For Er2Al3Cu (R-3m), the strain along [0001] under uniaxial stress is sought at which the mean nearest-neighbour distance comes to 2.811 Å (within 0.003 Å). Calculations with LDA in VASP 6.6.1 were used for this. It should be kept in mind that calculations are possible at -1.6, -0.8, 0, +0.8 and +1.6 % and at no other settings.

The first run, at 0 %, gives 2.786 Å.

The value so far is too low. Since stretching a crystal usually moves its atoms apart, the next run uses +1.6 %, which gives 2.811 Å. This falls within the tolerance, so the search is complete after two runs.